The question is which of 10 films that contain yttrium has a density of states near the Fermi level of 1.86 states/eV per atom, within 0.05 states/eV per atom. The density of states near the Fermi level is calculated with PBEsol in the unnamed plane-wave code, for one candidate at a time. The following table collects known values. It lists the mean nearest-neighbour distance of each candidate, as found in earlier calculations.

<table>
<tr><th>candidate</th><th>crystal structure</th><th>film</th><th>mean nearest-neighbour distance (Å)</th></tr>
<tr><td>Y3Ga3Ni2Pt4(10-10)</td><td>–</td><td>11 Å, Ni at the surface</td><td>2.5842</td></tr>
<tr><td>Y4CrNi3(001)</td><td>–</td><td>11 Å, Cr at the surface</td><td>2.6571</td></tr>
<tr><td>Y4InAgHg2(11-20)</td><td>R-3m</td><td>10.3 Å</td><td>3.0801</td></tr>
<tr><td>YGaPt2(11-20)</td><td>P6_3/mmc</td><td>10.8 Å</td><td>2.6475</td></tr>
<tr><td>YMnAl(100)</td><td>P4/nmm</td><td>6.3 Å</td><td>2.5664</td></tr>
<tr><td>YSe(001)</td><td>rock salt</td><td>14.2 Å</td><td>2.7987</td></tr>
<tr><td>Y2Sc2Si3(11-20)</td><td>P-6m2</td><td>7.1 Å</td><td>2.6381</td></tr>
<tr><td>Ac3Y2(110)</td><td>–</td><td>10 Å, Y at the surface</td><td>3.5761</td></tr>
<tr><td>Gd10Y5Au3Te12(001)</td><td>–</td><td>9 Å, Gd at the surface</td><td>2.9287</td></tr>
<tr><td>YGa3Pt(100)</td><td>I-4m2</td><td>6.1 Å</td><td>2.5962</td></tr>
</table>

Among films that contain yttrium, the mean nearest-neighbour distance and the density of states near the Fermi level mostly rise together. So a larger mean nearest-neighbour distance points to a higher density of states near the Fermi level. This guides the next choice. The first calculation is for Y4InAgHg2(11-20). Its density of states near the Fermi level is 1.16 states/eV per atom. This lies below the target. A crystal with a larger mean nearest-neighbour distance is tried next: Ac3Y2(110), at 3.5761 Å. The result is 1.88 states/eV per atom. This crystal is the one sought. The search took two runs.